# Finding the pressure that gives Cs2AgSbCl6 (Fm-3m) its wanted band gap

We ask at which pressure the band gap of Cs2AgSbCl6 (Fm-3m) reaches 0.89 eV, within 0.02 eV, and answer this with calculations using LDA in GPAW. All calculations start from structures that r2SCAN had already relaxed. Runs are available at 0, 2, 4 and 6 GPa and at no other settings.

Starting at 0 GPa, we find 1.13 eV. With the first run at the edge of the range and its value too high, every remaining candidate lies on one side. The search turns to 4 GPa and obtains 0.93 eV. The last step helps but does not reach the target. Moving on to 6 GPa yields 0.84 eV. The search ends without a match. Settings 4 GPa and 6 GPa bracket the target of 0.89 eV, yet both miss it by more than the tolerance. The nearer result belongs to 4 GPa, at 0.93 eV, and a straight line through the two results crosses the target at about 4.9 GPa.